We looked for the thickness of a film with (110) faces at which the band gap of CdO (zinc blende) comes to 0.774 eV, give or take 0.020 eV. All runs were done with PBEsol in VASP 6.6.1. Keep in mind that results exist only at 5.4, 7.2, 9 and 10.7 Å.

At 10.7 Å, the first result is 0.432 eV. At the end of the range, the first run gave a value that is too low. That leaves settings on one side only. Next is 7.2 Å, which gives 0.627 eV.

That moved toward the target but fell short, so we continue to 5.4 Å and get 0.784 eV. It is within the tolerance, so the search is done after three runs.